### Candidates among crystals that contain lutetium for a wanted band gap

The target was a band gap of 3.964 eV, within 0.200 eV. The candidates were 14 crystals that contain lutetium. I calculated one at a time, with PBE in VASP.

Here is the mean nearest-neighbour distance of each candidate from earlier calculations.

| candidate | mean nearest-neighbour distance (Å) |
|---|---|
| Lu2SiGeO7 (Pm) | 1.7726 |
| LuNbPb2O6 (P4/mmm) | 2.1995 |
| Lu2ScAlO6 (R3) | 2.0178 |
| Lu2Ru2SiGe (Pmn2_1) | 2.6107 |
| LaLuF6 (P2/m) | 2.2707 |
| LuScBiSb (R3m) | 2.9981 |
| LuNi2B2C (I4/mmm) | 1.8494 |
| La2LuAl3O9 (Cmmm) | 2.0263 |
| LuRh3B2 (P6/mmm) | 2.3559 |
| LuAlBi2O6 (R3) | 2.0158 |
| Lu2Ga8Pd (P4/mmm) | 2.7840 |
| KLuTaAlO6 (P4mm) | 2.0660 |
| LuGa3 (Cu3Au type) | 2.9835 |
| LaLu2SbO6 (R32) | 2.2034 |

I chose by mean nearest-neighbour distance. In earlier results for crystals that contain lutetium, crystals with a larger mean nearest-neighbour distance mostly have a smaller band gap. Lu2Ru2SiGe came first, with a result of 0.000 eV. That falls short. A crystal with a smaller mean nearest-neighbour distance should help, so I ran Lu2SiGeO7, whose mean nearest-neighbour distance is 1.7726 Å. It gave 3.997 eV. That matches 3.964 eV within the tolerance. This is the one. It took two runs.